Our goal here is a mean nearest-neighbour distance of 2.308 Å for LaFe4P12 (Im-3), within 0.001 Å. We vary the biaxial strain in the (001) plane and calculate each setting with MACE-MPA-0 in MACE. The runs are limited to 0, +0.75, +1.5 and +2.25 %, and nothing in between.

At 0 %, our first calculation gives 2.296 Å.

Right now we are too low. Here the physics helps: stretching a crystal usually moves its atoms apart. That points us to +1.5 %, which gives 2.308 Å. That is within the tolerance, so we stop here after two runs.